The question is which biaxial strain in the (0001) plane brings the density of InN (wurtzite) to 7.03 g/cm³, within 0.01 g/cm³. Runs with PBEsol in VASP are used to find it. The available runs cover the settings -2.4, -1.6, -0.8 and 0 %. No other setting can be run.

The search begins at -2.4 %, which gives 7.11 g/cm³. It is known that stretching a crystal usually lowers its density. With the current value too high, this fixes the side on which the next setting lies. The run at -0.8 % gave 6.97 g/cm³.

Drawing a straight line through the last two points places the target near -1.49 %. At -1.6 %, the nearest setting, the result is 7.04 g/cm³. The result meets the target of 7.03 g/cm³ within the tolerance. No further run is needed, and the search ends after three runs.